### Tuning the density of K2Au3 (Immm) through the biaxial strain in the (001) plane

Which biaxial strain in the (001) plane gives K2Au3 (Immm) a density of 7.932 g/cm³? We accept any result within 0.020 g/cm³. To find out, we run r2SCAN calculations in GPAW 26.7.0. Only the following settings can be chosen for a run: 0, +1.2, +2.4 and +3.6 %.

At 0 %, the first calculation yields 8.171 g/cm³. The current value is too high. Here the physics helps, since stretching a crystal usually lowers its density. The next setting is therefore +2.4 %. It gives 7.929 g/cm³. The result is close enough to the target of 7.932 g/cm³. We can stop the search now.